I looked for the strain along [0001] under uniaxial stress that brings the density of CoPtO2 (R-3m) to 11.70 g/cm³, within 0.01 g/cm³, using PBEsol in VASP. Only 0, +0.75, +1.5 and +2.25 % are available as settings for the runs, so intermediate values can't be checked directly.

At 0 %, the first calculation comes out at 11.77 g/cm³. The value so far is too high. Since stretching a crystal usually lowers its density, the next setting to try is +0.75 %, which gave 11.74 g/cm³. Drawing a straight line through the last two results puts the target at roughly +1.75 %. The closest available setting, +1.5 %, gives 11.70 g/cm³. That sits within the tolerance of the target, so no further runs are needed. Total: three runs.